This section determines the strain along [11-20] under uniaxial stress for which the density of ZrB2 (P6/mmm) is 6.03 g/cm³ within 0.01 g/cm³. All runs use PBE in GPAW. Runs are available at -0.8, 0, +0.8 and +1.6 % and at no intermediate or further settings.

The first calculation is done at 0 % and gives 6.10 g/cm³. So far the result is too high. From physics, stretching a crystal usually lowers its density. Accordingly, +0.8 % was run next, and it gave 6.06 g/cm³. A straight line through the last two runs reaches the target at about +1.40 %. The nearest available setting is +1.6 %, which gives 6.03 g/cm³. The result is within the tolerance, which ends the search. In total, three runs were needed.